Worked example: a target density of states near the Fermi level among crystals that contain iridium

Find, among 11 crystals that contain iridium, one with a density of states near the Fermi level of 0.470 states/eV per atom within 0.040 states/eV per atom. Each candidate is calculated in turn with LDA in GPAW. The structures had been relaxed beforehand with a different method, PBEsol. Each candidate's mean atomic mass is available from the start:

| candidate | structure | mean atomic mass (u) |
|---|---|---|
| Hf2NiIr | P4/mmm | 151.97 |
| PdIr3SiGe3 | Pm | 116.13 |
| LiAuIr2O6 | R3 | 68.43 |
| PtIr4 | I4/m | 192.79 |
| Co3Ir | P-6m2 | 92.25 |
| TiIrSi2 | P2_1/m | 74.06 |
| Ti2Ta2NiIr5 | P4mm | 147.74 |
| NiPtIr2 | P3m1 | 159.55 |
| IrRu | R-3m | 146.64 |
| LiCuIr2O6 | R3 | 55.09 |
| NiIrSi4 | R-3m | 60.54 |

Guide: in earlier results for crystals that contain iridium, the density of states near the Fermi level is mostly higher where the mean atomic mass is higher.

1. Calculating PtIr4 first yields a density of states near the Fermi level of 1.034 states/eV per atom.
2. To bring the value down, we choose a lower mean atomic mass. PdIr3SiGe3 has 116.13 u and gives 0.293 states/eV per atom.
3. The last two results, on a straight line, meet the target at a mean atomic mass of about 134.44 u. Nearest among those left: IrRu, 146.64 u, giving 0.892 states/eV per atom.

Solution. To reach 0.470 states/eV per atom, the wanted crystal would need a mean atomic mass between 116.13 u and 146.64 u, as follows from the results and the search rule. No untried candidate falls in this interval, and the search closes here. The closest value obtained was 0.293 states/eV per atom, for PdIr3SiGe3.